For HfGe2 (Cmcm), the thickness of a film with (001) faces is varied until the calculated density of states near the Fermi level equals 0.38 states/eV per atom within 0.01 states/eV per atom. All runs use r2SCAN in VASP 6.6.1. Calculations are available only at the following settings: 3.8, 5.6, 7.5 and 9.4 Å.

The first run, at 9.4 Å, gives 0.32 states/eV per atom. With the first run at the limit of the range giving too low a value, the remaining settings all lie on one side of it. Of these, 5.6 Å is taken next. The result is 0.49 states/eV per atom. The target falls between the runs at 5.6 Å and 9.4 Å. The next run is therefore placed at 7.5 Å and gives 0.38 states/eV per atom. This satisfies the tolerance, and the search is concluded.